Finding the share of Zr replaced by Ti that gives Zr3HfO8 (P-4m2) a target volume per atom

We search for the share of Zr replaced by Ti at which the volume per atom of Zr3HfO8 (P-4m2) reaches 10.83 Å³ within 0.05 Å³, computing each run with PBE in the unnamed plane-wave code. Runs are possible only at 0, 33.3, 66.7 and 100 %, and the search therefore stays within this set.

At 100 %, the first calculation yields 10.49 Å³.
The value from the first run is too low. That run used an extreme setting, so the search moves to the one side left open and tries 33.3 %. The result is 11.17 Å³.
A straight line through the two latest runs points to about 67 %. The closest available setting, 66.7 %, returns 10.82 Å³.
The result meets the target of 10.83 Å³ within the tolerance, so the search stops here.